Using VASP 6.6.1 with PBE, we search for the pressure at which the volume per atom of Bi (Pm-3m) comes to 33.26 Å³ within 0.10 Å³. Runs can be carried out at 0, 1, 2 and 3 GPa but not in between or beyond these settings.

At 1 GPa, the starting point, the result is 34.48 Å³.

It is well established that pressure lowers the volume per atom. With the current value too high, the sensible next choice is 3 GPa, and it yields 33.27 Å³. That is within the tolerance, so the search stops here.